### Selection of a crystal from crystals of space group Amm2 for a set minimum direct gap

The aim was to find which of 15 crystals of space group Amm2 had a minimum direct gap of 0.925 eV, within 0.090 eV. The minimum direct gap was calculated with optB88-vdW in SIESTA for one candidate at a time.

Values of the volume per atom for each candidate were available from earlier calculations and are listed in the following table.

```
candidate   volume per atom (Å³)
Al4As3P                   23.233
K4Li2AsP                  29.250
BaSn2PbO6                 14.696
Al4AsP3                   21.917
CrWO6                     13.792
Zr3TiS8                   20.319
Mg2Zn2SeS3                22.898
LuHfAlO5                  13.366
ZrTiPb2S6                 24.844
Ga4AsP3                   21.977
CrMoO6                    14.228
KNbO3                     13.195
Tl2ICl                    36.677
Ga4As3P                   23.430
SnPbO3                    14.512
```

Earlier work on crystals of space group Amm2 had shown a general tendency for a larger volume per atom to accompany a smaller minimum direct gap, and the search followed this tendency.

1. The search began with SnPbO3, which gave a minimum direct gap of 1.443 eV.
2. As the value exceeded the target, the next candidate was Zr3TiS8, whose volume per atom was larger at 20.319 Å³. The result was 0.500 eV.
3. The value lay below the target, so the search moved to a smaller volume per atom. For BaSn2PbO6, with 14.696 Å³, the calculation gave 0.854 eV.

This crystal matched the target of 0.925 eV, and the search ended after three runs.